In this protocol the electron affinity of 12 films that contain nitrogen is calculated one crystal after the other with PBE+D4 in CP2K until one of them reaches 4.0 eV within 0.1 eV. All calculations start from crystal structures that had been relaxed beforehand with PBEsol.

The starting point is the band gap of the candidates, taken from earlier calculations and given in the following table.

<table>
<tr><th>candidate</th><th>crystal structure</th><th>film</th><th>band gap (eV)</th></tr>
<tr><td>AlN(001)</td><td>rock salt</td><td>4.0 Å</td><td>3.17</td></tr>
<tr><td>GaIn2As2N(100)</td><td>Imm2</td><td>7.7 Å</td><td>0.82</td></tr>
<tr><td>GaN(10-10)</td><td>wurtzite</td><td>11.0 Å</td><td>1.63</td></tr>
<tr><td>Si2N2O(010)</td><td>Cmc2_1</td><td>8.3 Å</td><td>3.01</td></tr>
<tr><td>GaAlN2(11-20)</td><td>P3m1</td><td>4.7 Å</td><td>1.65</td></tr>
<tr><td>Al2In3As4N(010)</td><td>R3m</td><td>4.0 Å</td><td>1.68</td></tr>
<tr><td>Ga3In3As5N(100)</td><td>–</td><td>12 Å, N at the surface</td><td>0.65</td></tr>
<tr><td>AlGaPN(11-20)</td><td>P3m1</td><td>3.5 Å</td><td>2.51</td></tr>
<tr><td>In2AsN(11-20)</td><td>P3m1</td><td>5.8 Å</td><td>0.37</td></tr>
<tr><td>GaAl3N4(11-20)</td><td>P3m1</td><td>7.8 Å</td><td>2.48</td></tr>
<tr><td>CsCNO(100)</td><td>Pnma</td><td>11.7 Å</td><td>4.45</td></tr>
<tr><td>InAlN2(11-20)</td><td>P3m1</td><td>6.6 Å</td><td>1.22</td></tr>
</table>

Earlier results for films that contain nitrogen show that those with a larger band gap mostly have a smaller electron affinity, and this guides the choice of the next candidate.

1. The search starts with Ga3In3As5N(100), whose electron affinity is calculated to be 4.3 eV.
2. The result is above the target, so we continue with GaIn2As2N(100), a candidate with a larger band gap (0.82 eV), and obtain 4.1 eV.

That agrees with the target of 4.0 eV closely enough, so this is the crystal in question, and the search stops.